## Finding the pressure at which Ca2LiOsO6 (Fm-3m) reaches a target lattice parameter a

The aim is to find the pressure at which Ca2LiOsO6 (Fm-3m) has a lattice parameter a of 7.5425 Å, within 0.0100 Å. Each run is a PET-OMAD-S calculation in UPET 0.3.1. Only the settings 0, 3, 6 and 12 GPa are available for runs.

The first run, at 0 GPa, gives 7.6046 Å.

The result so far is too high, and pressure usually shortens the lattice parameters. This points to 3 GPa. Result: 7.5407 Å.

That meets the target of 7.5425 Å. Search complete.